Searching crystals that contain lead for a chosen maximum zone-centre phonon frequency without LO shift

Out of 13 crystals that contain lead, which one comes to a maximum zone-centre phonon frequency without LO shift of 265.30 cm⁻¹, within 20.00 cm⁻¹? We check the candidates one after another with MACE-MPA-0 in MACE.

The mean nearest-neighbour distance of every candidate is known from previous calculations. Here they are:

| candidate | structure | mean nearest-neighbour distance (Å) |
|---|---|---|
| HfAl2PbO6 | R32 | 2.00 |
| AgPbBO4 | I-4 | 1.70 |
| SiPbO3 | cubic perovskite | 2.04 |
| ZnPb6S7 | R-3m | 2.92 |
| ZnPbCl6 | R-3 | 2.52 |
| Mg2Pb2Te3Se | Pmmm | 3.06 |
| PbZrO3 | cubic perovskite | 2.28 |
| Rh2Pb2O5 | P4/mmm | 2.17 |
| Ni6Pb2B | P-62m | 2.29 |
| Ti6GaPb | Pm-3 | 2.62 |
| Rb2PbO3 | Cmcm | 2.36 |
| NiPb3P4 | I-42m | 2.39 |
| Hf2TiPb3O9 | P4/mmm | 2.19 |

For crystals that contain lead, earlier results show that mean nearest-neighbour distance and maximum zone-centre phonon frequency without LO shift tend to move in opposite directions: a larger mean nearest-neighbour distance mostly means a lower maximum zone-centre phonon frequency without LO shift. We use this to pick the next candidate.

The first candidate is Hf2TiPb3O9, with a maximum zone-centre phonon frequency without LO shift of 775.05 cm⁻¹. That is too high, so the next pick has a larger mean nearest-neighbour distance: Mg2Pb2Te3Se, at 3.06 Å. It gives 191.31 cm⁻¹. A linear estimate from the last two results points to a mean nearest-neighbour distance near 2.95 Å. Of those still untested, ZnPb6S7 is closest at 2.92 Å, and it comes out at 272.45 cm⁻¹. That matches the target of 265.30 cm⁻¹, so this crystal is the one the search was after.